Among 8 crystals that contain aluminium, which one has a Young's modulus of 47.7 GPa (within 4.0 GPa)? We compute candidates singly with SevenNet-l3i5 in SevenNet.

Earlier calculations supply the volume per atom for all candidates. We list them in the table below.

| candidate | volume per atom (Å³) |
|---|---|
| Al3CoNiPt (P4mm) | 12.857 |
| AlCu2Rh (P4/mmm) | 13.077 |
| AlGaAsP (I2_12_12_1) | 22.112 |
| AlIn4P5 (R3m) | 25.269 |
| Sc2AlInN4 (Cm) | 11.202 |
| Al2InSb2As (P3m1) | 30.124 |
| AlGaIn4As6 (Cm) | 27.600 |
| Al2GaInCu4O8 (C2/m) | 11.459 |

Among crystals that contain aluminium, a larger volume per atom mostly goes with a lower Young's modulus, according to earlier results. This guides our choice of candidates. First we compute AlGaIn4As6 and find a Young's modulus of 64.4 GPa. The value lies above the target, so the next candidate has a larger volume per atom: Al2InSb2As at 30.124 Å³, giving 49.4 GPa. That matches the target 47.7 GPa within the tolerance, and the search stops at this crystal after two runs.